Among 10 films with (010) faces, one with an ionisation energy of 3.42 eV within 0.20 eV is the goal. We compute the ionisation energy candidate by candidate with LDA in SIESTA. We take the geometries from an earlier relaxation with PBE.

Earlier calculations supply the band gap for all candidates, and the table below lists them.

```
candidate       crystal structure              film  band gap (eV)
YTaO4(010)                   P2/c             5.5 Å           4.56
Li2TaNbO6(010)               Amm2             6.6 Å           3.74
Si2N2O(010)                Cmc2_1            11.1 Å           2.94
Si2GeN4(010)               P2_1/m             4.5 Å           0.54
Mg4Te3Se(010)                  Cm             4.5 Å           2.98
Si5Ge(010)                   Imm2  11.7 Å, H-capped           0.90
ZrTiPb2O6(010)               Amm2             8.0 Å           2.46
Ca4AsPI2(010)                C2/m             6.5 Å           0.64
MgSiN2(010)                Pna2_1            16.2 Å           3.07
Y2Sc3AlN6(010)               C2/m            14.6 Å           0.37
```

Earlier results indicate that, within films with (010) faces, the ionisation energy is mostly higher where the band gap is larger. This trend guides the selection.

We begin with Mg4Te3Se(010) and obtain 6.13 eV. That is too high, so the next candidate has a smaller band gap: Ca4AsPI2(010), at 0.64 eV. It gives 3.29 eV. The search therefore ends with this crystal, after two runs.